### The strain along [0001] under uniaxial stress at which Ga3AlN4 (P3m1) reaches the wanted band gap

Our aim was to tune the strain along [0001] under uniaxial stress until the band gap of Ga3AlN4 (P3m1) came within 0.006 eV of 2.075 eV. All runs were done in VASP 6.6.1 with revTPSS. For the crystal structures we relied on a previous relaxation done with PBE. The calculations could be done at -2.25, -1.5, -0.75 and 0 % only.

The first run, at 0 %, gives 2.015 eV. The value from the first run, at the extreme setting, was too low. With only one direction left to go, we moved on to −1.5 %. This run gave 2.135 eV.

A linear estimate based on the last two runs gives about −0.75 %. We ran −0.75 %, as close to that as possible, and obtained 2.077 eV. This is close enough to 2.075 eV, and we are done after three runs.